Finding the thickness of a film with (100) faces at which RuB2 (Pmmn) reaches a target mean nearest-neighbour distance

The mean nearest-neighbour distance of RuB2 (Pmmn) depends on the thickness of a film with (100) faces. Using PBEsol in the unnamed code, we search for the setting that brings it to 1.8955 Å, within 0.0030 Å. Only the settings 5.7, 8.5, 11.4 and 14.2 Å can be used in the calculations.

Starting at 5.7 Å, the value comes out as 1.8505 Å. An extreme setting was tried first. Its result falls short of the target, which leaves settings on one side only. Next: 8.5 Å, with 1.8819 Å. Since the previous step did not go far enough, the search continues at 11.4 Å, with the result 1.8967 Å. This agrees with the target of 1.8955 Å within the tolerance, which concludes the search after three runs.